The question is simple to state: what biaxial strain in the (001) plane gives Ga2In2SbAs3 (Cm) a mean nearest-neighbour distance of 2.5015 Å, to within 0.0020 Å? Calculations with PBEsol in VASP provide the answer. I can only run the calculation at the following settings: -4.5, -3, -1.5 and 0 %.

The first run, at 0 %, gives 2.5314 Å. My result is too high at this point. Since stretching a crystal usually moves its atoms apart, the next setting should be −3 %. It gives 2.5004 Å. That is close enough to the target of 2.5015 Å, and I stop after two runs. To hit 2.5015 Å exactly, interpolation between the runs points to about −2.89 %.